This search looks for the pressure at which Cs2O (R-3m) has a band gap of 2.370 eV, within 0.040 eV. Each run uses r2SCAN in VASP. Runs are available only at 0, 2, 4 and 6 GPa.

Run one is at 2 GPa and gives 1.938 eV. This is too low. One run does not show which way to go, so a second run is made at 4 GPa. It gives 2.295 eV. The step went the right way. It did not reach the target, so 6 GPa is next. It gives 2.498 eV. The result for 4 GPa lies on one side of 2.370 eV, and the result for 6 GPa lies on the other. No setting lies between 4 GPa and 6 GPa. Neither result is close enough. The nearer result belongs to 4 GPa and is 2.295 eV. A linear estimate for the target setting is about 4.7 GPa.